Exercise: at which biaxial strain in the (10-10) plane does the density of CrSb (NiAs type) reach 7.274 g/cm³, within 0.010 g/cm³? We answer this with PBEsol calculations in VASP. Consider only 0, +1.2, +2.4 and +3.6 %, since runs at any other setting are not possible here.

We begin at 0 % and obtain 7.469 g/cm³. The value so far is too high. Since stretching a crystal usually lowers its density, the next setting is +1.2 %. It gives 7.372 g/cm³. Drawing a straight line through the last two results puts the target near +2.4 %. The closest setting available is +2.4 %. It gives 7.273 g/cm³. Since this agrees with the target 7.274 g/cm³ within the tolerance, the search stops here.